Using PBE in VASP, we search for the biaxial strain in the (10-10) plane that gives AlInSbP (P3m1) a mean nearest-neighbour distance of 2.5970 Å, within a tolerance of 0.0010 Å. Only the settings -1, 0, +1 and +2 % can actually be computed here.

A first run at 0 % comes out at 2.5848 Å. We are too low at the moment. Recall that stretching a crystal usually moves its atoms apart. Following that, we try +1 % next, which gives 2.5904 Å. A linear estimate from the last two points puts the target near +2.2 %, so we run at +2 %, the closest setting, and get 2.5964 Å. This is within the tolerance, and no further runs are needed.